## Finding the share of Sb replaced by As that gives GaSb (zinc blende) a chosen density

The goal here is to find the share of Sb replaced by As at which GaSb (zinc blende) has a density of 5.26 g/cm³, within 0.01 g/cm³. We answer this with PET-MAD-S 1.6, using UPET. The set of allowed settings is limited to 0, 25, 50, 75 and 100 %.

We start at 50 %. This gives 5.41 g/cm³. The value is above the target. With only one run, the direction is not yet known, so we try 25 % next, which gives 5.47 g/cm³. That step moved away from the target. We therefore go to the other side, to 75 %, which gives 5.34 g/cm³. The value moved toward the target, though not far enough. So we continue to 100 %, which gives 5.26 g/cm³. This meets the tolerance, and the search finishes.